### The substitution energy of calcium-doped crystals: a targeted search

Among 11 calcium-doped crystals, we seek one whose substitution energy equals 7.569 eV within 0.300 eV. The substitution energy is computed with r2SCAN+rVV10 in the unnamed plane-wave code, for a single candidate per run. We begin from values obtained in earlier calculations. The change in volume per atom of each candidate is shown below.

| candidate | crystal structure | defect | change in volume (%) |
|---|---|---|---|
| SrLu2O4 | Cmcm | Ca-doped, cell of 28 atoms | -1.29 |
| WSi2 | I4/mmm | Ca-doped, cell of 27 atoms | 3.46 |
| SnS | Pnma | Ca-doped, cell of 32 atoms | -0.82 |
| ZnS | P6_3mc | Ca-doped, cell of 32 atoms | 3.04 |
| Mg3Sc2Ru | P4/mmm | Ca-doped, cell of 54 atoms | 2.15 |
| LiLa2FeO6 | R-3 | Ca-doped, cell of 40 atoms | -0.66 |
| SrTiO3 | I4/mcm | Ca-doped, cell of 40 atoms | 3.97 |
| LiO | P6_3/mmc | Ca-doped, cell of 72 atoms | 3.43 |
| CdS | zinc blende | Ca-doped, cell of 32 atoms | 1.29 |
| Cu2ZnSnS4 | I-42m | Ca-doped, cell of 32 atoms | 1.43 |
| YScGaN3 | P3m1 | Ca-doped, cell of 24 atoms | 2.26 |

To guide the choice, we rely on a trend seen in earlier results for calcium-doped crystals: where the change in volume per atom is larger, the substitution energy is mostly higher as well.

We start with Ca-doped CdS and obtain a substitution energy of -2.561 eV. That is too low, so a crystal with a larger change in volume per atom is next: Ca-doped SrTiO3, with a change in volume per atom of 3.97 %. It gives 7.431 eV. This value matches the target of 7.569 eV, so the crystal is the one sought, and we stop here.